Which pressure gives InTe (rock salt) the lattice parameter a I wanted

To find the pressure that brings the lattice parameter a of InTe (rock salt) to 6.216 Å (within 0.010 Å), I ran a series of PBE+D3 calculations in GPAW 26.7.0. For this I'm restricted to runs at 0, 1.5, 3, 4.5 and 6 GPa.

I started at 3 GPa and got 6.097 Å. At this point the value is too low. Since pressure usually shortens the lattice parameters, I moved to 1.5 GPa, which gave 6.153 Å.

Linearly, the last two runs point to about -0.2 GPa. I used 0 GPa, the nearest available setting, which comes out at 6.218 Å. That falls inside the tolerance, and the search took three runs in total.